At which biaxial strain in the (0001) plane does the maximum zone-centre phonon frequency without LO shift of SiGe (R-3m) come to 419.7 cm⁻¹, within 3.0 cm⁻¹? Calculations with GFN1-xTB in tblite 0.8.0 answer this. Runs are available only at the following settings: -2, -1, 0, +1 and +2 %.

Starting at 0 %, the calculation gives 435.7 cm⁻¹. The value is above the target, and a single run cannot tell the direction. A second run at +1 % gives 418.1 cm⁻¹. That falls within the tolerance, which completes the search in two runs.